Using r2SCAN in VASP 6.6.1, the share of Zr replaced by Hf is varied until the lattice parameter c of ZrAlCu (Imma) lies within 0.001 Å of 7.238 Å. The available settings were limited to 0, 8.33, 12.5 and 25 %.

The first run, at 12.5 %, gives 7.228 Å. The result lies below the target. To find out which way to move, the next run is made at 0 %, which gives 7.238 Å. This is within the tolerance, and the search ends after two runs.